**A target effective electron mass among crystals of space group Cc**

Which of 8 crystals of space group Cc has an effective electron mass of 0.15 mₑ, within 0.02 mₑ, is settled here by calculating the candidates one after another with PBEsol in the unnamed plane-wave code. Listed in the following table is the band gap of each candidate, as obtained in earlier calculations.

```
candidate     band gap (eV)
AlGaInN3              1.665
Sc4Ga2Ge3O15          3.604
AlGaInAs3             0.583
In2SeS2               1.390
ZnSnAsP               0.325
Ge2SiN4               2.564
SiSnN2O               2.296
VNiAsO6               0.874
```

Within crystals of space group Cc, earlier results show that the effective electron mass is mostly larger where the band gap is larger. This tendency guides the selection.

The first candidate is ZnSnAsP, with an effective electron mass of 0.03 mₑ. With the value too low, AlGaInAs3 follows, having a larger band gap of 0.583 eV. It gives 0.04 mₑ. According to a linear estimate from the last two results, the target lies at a band gap of about 3.421 eV. Among those left, Sc4Ga2Ge3O15 is nearest (3.604 eV) and gives 0.46 mₑ. From a straight line through the last two points, a band gap of about 1.374 eV should meet the target. The nearest candidate left is In2SeS2, at 1.390 eV, giving 0.16 mₑ. The tolerance is satisfied, which identifies this crystal as the one the search was looking for.